We look for the biaxial strain in the (100) plane at which AlGa2InO6 (Cm) has a mean nearest-neighbour distance of 1.876 Å. A difference of 0.001 Å is allowed. The runs use PBE in VASP 6.6.1. The choice is limited to 0, +0.5, +1 and +1.5 %. A run at a setting in between is not possible.

Our first calculation is at 0 %. It yields 1.873 Å. The last run gives a value that is too low. The next setting follows from the fact that stretching a crystal usually moves its atoms apart. It is +0.5 %, and it gives 1.877 Å. That is within the tolerance, so the search stops here. An interpolation between the runs puts exactly 1.876 Å at about +0.375 %.